Here we go through 16 crystals that contain gallium, calculating the band gap of one at a time with r2SCAN in VASP, until one reaches 2.0 eV within 0.1 eV. The crystal structures were relaxed beforehand with PBEsol. Below, each candidate is shown with its mean atomic mass, which is known beforehand.

| candidate | mean atomic mass (u) |
|---|---|
| Al4GaSb5 (Cm) | 78.6 |
| Al3GaAs3P (Pmm2) | 50.8 |
| Y2ScGaN4 (R-3m) | 43.6 |
| Ga2In3Sb3As2 (Imm2) | 99.9 |
| ScGaInN3 (P3m1) | 45.3 |
| Ti2GaCuO6 (R3) | 32.5 |
| Al7GaCu4 (R3m) | 42.7 |
| GaAgTe2 (R-3m) | 108.2 |
| LiGaS2 (P3m1) | 35.2 |
| GaInBiAs (Pmm2) | 117.1 |
| ErGa3 (Cu3Au type) | 94.1 |
| GaInBiSb (R3m) | 128.8 |
| Al3GaSb4 (P-43m) | 79.7 |
| ScAl4GaN6 (Cm) | 25.6 |
| Ga5InN6 (P2/m) | 45.6 |
| ZnAlGaO4 (R3m) | 32.3 |

The choice is guided by a trend seen in earlier results for crystals that contain gallium: a higher mean atomic mass mostly means a smaller band gap.

We start with GaInBiSb, which gives 0.0 eV. This is too low, so we go to a crystal with a lower mean atomic mass: Ga5InN6, whose mean atomic mass is 45.6 u. It gives 0.5 eV. That falls short. A crystal with a lower mean atomic mass is next, namely ScAl4GaN6 at 25.6 u, giving 2.7 eV. A straight line through the last two results puts the target at a mean atomic mass of about 32.0 u. Of the crystals left, ZnAlGaO4 comes nearest, at 32.3 u, and gives 2.5 eV. Since the value is too high, we move to ScGaInN3, which has a higher mean atomic mass (45.3 u). The result is 2.1 eV. This crystal meets the target of 2.0 eV, so the search stops after five runs.